Objective: a minimum optical phonon frequency of 209.8 cm⁻¹ ± 1.0 cm⁻¹ for CoNi (P4/mmm), reached by adjusting the pressure. Method: r2SCAN, run in VASP. Only 0, 5, 10 and 15 GPa are available as settings for the runs.

Run 1 at 0 GPa: 190.5 cm⁻¹. Setting 10 GPa was chosen next. The first run, at the end of the available range, had given a value below the target, which leaves only settings on one side. The run with 10 GPa gives 209.1 cm⁻¹. That meets the target of 209.8 cm⁻¹ within the set tolerance, so no further runs are needed.